**Which biaxial strain in the (100) plane brings the density of Pt2Si (I4/mmm) to a set value?**

We look for the biaxial strain in the (100) plane that brings the density of Pt2Si (I4/mmm) to 15.27 g/cm³, with a tolerance of 0.02 g/cm³. Each run uses SCAN+rVV10 in VASP. Only the settings 0, +1.2, +2.4 and +3.6 % are available for runs.

The first run, at 0 %, gives 15.55 g/cm³. The current value is too high. From physics we know that stretching a crystal usually lowers its density, so +2.4 % is the sensible next choice. It yields 15.27 g/cm³. The value is within the tolerance, and the search ends after two runs.